At which strain along [0001] under uniaxial stress does AlGa2In3N6 (P3m1) reach a band gap of 0.45 eV, within 0.01 eV? We settle this with r2SCAN calculations done in VASP. We did not relax the structures with the same method. They had been relaxed with PBEsol before these calculations. The calculations can be done at -0.5, 0, +0.5 and +1 % and at no other settings.

Our first calculation was done at 0 %. It gives 0.42 eV. Too low, and with one run we do not know in which direction to change the setting. The second run, at +0.5 %, gives 0.39 eV.

A straight line through the last two runs reaches the target at about -0.50 %. The nearest setting available is -0.5 %, and it gives 0.45 eV. This lies close enough to the target value of 0.45 eV, so no further runs are needed.